Here the question was which of 12 crystals that contain hafnium reaches a density of states near the Fermi level of 0.83 states/eV per atom, to within 0.05 states/eV per atom. The candidates were done one after another with PBE in CP2K 2026.2.

From earlier calculations, the volume per atom of each candidate is already known:

| candidate | volume per atom (Å³) |
|---|---|
| Zr4Hf3In (Pmm2) | 22.995 |
| ZrHfAsC (P4/mmm) | 16.681 |
| ZrHf (R-3m) | 22.973 |
| HfTiN2 (Pmmn) | 10.623 |
| HfMoC2 (R3m) | 14.290 |
| HfCoSi (half-Heusler) | 16.082 |
| HfTi2V2Si3 (Pm) | 14.984 |
| HfSiSnC (Pmm2) | 18.772 |
| HfVMn (Imma) | 15.023 |
| HfNbSi2 (R-3m) | 18.026 |
| ZrHfCo4Si4 (C2/m) | 13.443 |
| ZrHfCN (P3m1) | 12.418 |

Among crystals that contain hafnium, a larger volume per atom has mostly gone with a higher density of states near the Fermi level in earlier results. I used that to guide the choice.

I started with HfTiN2, which gives 0.36 states/eV per atom. Too low, so the next choice is a crystal whose volume per atom is larger. That is HfTi2V2Si3, at 14.984 Å³, and it comes out at 0.80 states/eV per atom. This crystal is the answer, since its result is within the tolerance of the target.